**Dependence of the volume per atom of TiVCN (P4/mmm) on strain along [001] under uniaxial stress**

The question addressed here is at which strain along [001] under uniaxial stress the volume per atom of TiVCN (P4/mmm) reaches 9.10 Å³, within 0.01 Å³. It is answered by PBEsol calculations in VASP. Calculations can be carried out only at -2, -1, 0, +1 and +2 %.

The first run, at +2 %, gives 9.22 Å³. The current value is too high. It is known that stretching a crystal usually gives it more volume. The search therefore moves to 0 %, which yields 9.10 Å³. With this result inside the tolerance, the search ends.